Using PET-MAD-S 1.6 in UPET 0.3.1, we will calculate the shear modulus of 14 crystals of space group Pmc2_1 one by one until we find one at 183 GPa, allowing a deviation of 5 GPa. From earlier calculations we already know the volume per atom of each candidate. The table lists them.

```
candidate    volume per atom (Å³)
In2PN                        20.1
TiPdSi2                      14.7
GaInAsN                      18.7
ZrHfSi2                      17.3
Pt2SiPb                      19.7
Bi2SeSI2                     33.9
Al2PN                        14.8
Pt2SiSn                      17.8
ZrHfB2                       13.2
LaTiSi2                      21.3
Ga2PN                        15.4
HfVB2                        11.0
MgZnSe2                      24.5
Cs2Pb2I3Br3                  42.6
```

Earlier results for crystals of space group Pmc2_1 show that those with a larger volume per atom mostly have a lower shear modulus. We can use this to guide the choice.

1. To start, we calculate Pt2SiSn and obtain 25 GPa.
2. This is too low, so a crystal with a smaller volume per atom is taken next: HfVB2, with 11.0 Å³. It gives 180 GPa.

This is the crystal we were looking for, so the search is finished.